# Crystals that contain zinc: looking for a chosen effective electron mass

The aim is a crystal with an effective electron mass of 0.05 mₑ, within 0.01 mₑ, chosen from 8 crystals that contain zinc. Candidates are calculated one by one with PBEsol in GPAW 26.7.0. The geometries used here come from an earlier relaxation with PBE, which is a different method. Earlier calculations give me the minimum direct gap for each candidate, as follows.

```
candidate,minimum direct gap (eV)
ZnAg2SiSe4 (I-4),0.7
Zn3PbTe4 (P3m1),1.1
MgZnGa4O8 (F-43m),2.7
MgZn2CdTe4 (P3m1),0.9
TiZn2SnO6 (C2/m),2.0
ZnCd3Se4 (P3m1),0.4
Zn2Cd2SeS3 (Pm),0.7
Mg5ZnO6 (Cmmm),3.6
```

Within crystals that contain zinc, earlier results point to a trend: the minimum direct gap and the effective electron mass mostly increase together. I choose the next candidate with this in mind.

1. My first choice is Zn3PbTe4, with a result of 0.52 mₑ.
2. Since the value lies above the target, I choose a crystal with a smaller minimum direct gap. This is ZnCd3Se4 (0.4 eV), which gives 0.05 mₑ.

This is close enough to the target of 0.05 mₑ, so I stop here with this crystal after two runs.